# Biaxial strain in the (0001) plane and the minimum direct gap of In2SeS (P-3m1)

The runs below seek the biaxial strain in the (0001) plane at which In2SeS (P-3m1) has a minimum direct gap of 1.08 eV, within 0.04 eV. All of them were carried out with PBE+D2 in Quantum ESPRESSO. Structural relaxation was done in a separate, earlier step with PBE+D3(BJ), and the values here were computed on the resulting structures. Runs can be carried out at -4.5, -3, -1.5 and 0 % and at no other settings.

At 0 %, the starting point, the calculation yields 0.55 eV.

The search began at one end of the settings, where the result turned out too low. Only one direction was left open after that, and the following run, at -1.5 %, gave 0.81 eV.

Drawing a straight line through the two most recent results puts the target at about -3.1 %. The closest setting that can be used is -3 %, which gives 1.06 eV.

With this the search was complete, since the result is within the tolerance.